Calculations with Tersoff in LAMMPS are used to find the strain along [0001] under uniaxial stress at which the density of Si3Ge (R3m) equals 3.188 g/cm³ within 0.005 g/cm³. The choice is limited to -2.4, -1.2, 0, +1.2 and +2.4 %, since calculations are possible at these settings and at no others.

The search begins at +1.2 %, with a result of 3.132 g/cm³.
It is known that stretching a crystal usually lowers its density. Because the current value is too low, the next run used 0 % and obtained 3.155 g/cm³.
A straight line through the last two runs reaches the target at about −1.7 %. The nearest available setting, −1.2 %, gives 3.178 g/cm³.
The result moved the right way, though not far enough. At −2.4 %, the next run gives 3.201 g/cm³.
No available setting meets the tolerance. The target of 3.188 g/cm³ falls between the results of the adjacent settings −2.4 % and −1.2 %, with −1.2 % the closer at 3.178 g/cm³. By linear interpolation the target would be reached at about −1.7 %.

The following table gathers these runs in the order in which they were made.

| strain (%) | density (g/cm³) |
|---|---|
| 1.2 | 3.132 |
| 0 | 3.155 |
| −1.2 | 3.178 |
| −2.4 | 3.201 |